The task is to find the biaxial strain in the (0001) plane that gives MoSe2 (P6_3/mmc) a band gap of 0.635 eV within 0.009 eV. Each run is a PBE+D3(BJ) calculation in GPAW 26.7.0. Calculations can only be done at -3, -1.5, 0, +1.5 and +3 %.

The first run is at 0 % and gives 0.716 eV. The result lies above the target, so a second point is needed to find the direction. At +1.5 % the value is 0.684 eV. Linearly, the last two runs point to about +3.8 %. The nearest setting is +3 %, and the calculation there gives 0.636 eV. The value is acceptably close to 0.635 eV, so no further runs are needed.